The question is at which biaxial strain in the (111) plane the band gap of ZnO (rock salt) reaches 2.199 eV, within 0.020 eV, and G0W0@LDA calculations in ABINIT are used to find it. The geometries used here come from an earlier relaxation with PBE. Only -2, -1, 0, +1 and +2 % are available as settings for the runs.

The search begins at 0 %, which gives 2.321 eV.

That is too high, and since a single run does not show which way to go, a second run was made at +2 %, giving 2.077 eV.

Drawing a straight line through the two most recent points puts the target near +1.0 %, so the next run is at +1 %, the closest setting available, and it yields 2.207 eV.

That falls within the tolerance, so no further runs are needed.